### Finding the share of Sr replaced by La that gives Sr (fcc) its wanted lattice parameter a

At which share of Sr replaced by La does the lattice parameter a of Sr (fcc) reach 5.23 Å, within 0.04 Å? Calculations with PET-OMAD-S in UPET 0.3.1 answer this. The available runs use 0, 25, 75 and 100 %, and nothing lies in between.

We start at 100 % and obtain 5.13 Å. The search starts at the end of the available range, but the value there is too low. As a result, every remaining candidate lies on one side, and 75 % comes next. It yields 5.31 Å. Since 5.23 Å falls between the results of the adjacent settings 75 % and 100 %, and both lie outside the tolerance, no setting succeeds. The nearest is 75 % with 5.31 Å. A linear estimate puts the target at roughly 86 %.